Searching crystals of space group P-4m2 that contain carbon for a target elastic constant C11

Using MACE-MPA-0 in MACE, we calculate the elastic constant C11 of 12 crystals of space group P-4m2 that contain carbon one by one until one reaches 85.6 GPa, within 10.0 GPa. The following table collects the formation energy of the candidates from earlier calculations.

```
candidate    formation energy (eV/atom)
GePb2C                           0.8879
WGeC2                            0.5384
Mn3Ga2Fe3C2                     -0.1008
Mg2Co3Cu3C2                      0.0977
GeSn2C                           0.5016
Al2CO                           -1.3393
Al2CS                           -0.6014
NbSiC2                           0.1384
NbSnC2                           0.4746
V3Ga2Fe3C2                      -0.1987
Ga2Fe3Mo3C2                      0.0243
VWC2                             0.1518
```

Earlier data on crystals of space group P-4m2 that contain carbon show a tendency that helps here. Those with a higher formation energy mostly have a lower elastic constant C11, and the next candidate is chosen accordingly.

The search starts with Mg2Co3Cu3C2, which gives 284.0 GPa.

That is too high, so the next candidate has a higher formation energy: GePb2C, with 0.8879 eV/atom. It gives 85.4 GPa.

With this result the search is complete, and this is the crystal that was looked for.